## Locating the pressure at which CdSnO2 (P4mm) attains a target volume per atom

For CdSnO2 (P4mm), we seek the pressure that yields a volume per atom of 16.219 Å³ to within 0.080 Å³, by means of rev-vdW-DF2 calculations in VASP. No settings other than 0, 1, 2 and 3 GPa were included in the calculations.

At 0 GPa, the first run returns 17.401 Å³. The result to date is too high. It is established that pressure lowers the volume per atom, so the search continues with 2 GPa, for which a value of 16.273 Å³ is obtained. The result agrees with 16.219 Å³ to within the tolerance, so the search ends here, after two runs in total.